The question here is at which strain along [11-20] under uniaxial stress the volume per atom of AlBPN (P3m1) reaches 11.47 Å³, within 0.01 Å³. Calculations with PBEsol in VASP are used to answer it. Calculations are available only at the following settings: -1, -0.5, 0, +0.5 and +1 %.

A first calculation at 0 % yields 11.43 Å³.
With the result too low, we can rely on a simple physical fact: stretching a crystal usually gives it more volume. The setting that this suggests next is +0.5 %, and it gives 11.47 Å³.
With that, the target is met within the tolerance, and the search ends.